### Finding the biaxial strain in the (0001) plane that gives Nb2AsC (P6_3/mmc) the wanted volume per atom

My target is a volume per atom of 14.26 Å³ for Nb2AsC (P6_3/mmc), with a tolerance of 0.03 Å³. I vary the biaxial strain in the (0001) plane and calculate each setting with r2SCAN in VASP. I can only run calculations at the following settings: -1.5, -0.75, 0, +0.75 and +1.5 %.

My first calculation was at 0 %. The result is 14.37 Å³. The value so far was too high. Since stretching a crystal usually gives it more volume, I moved to -0.75 %, on the side this points to, and obtained 14.25 Å³. This meets the target within the tolerance, so I concluded the search after two runs. An interpolation between the runs places the setting for exactly 14.26 Å³ near -0.688 %.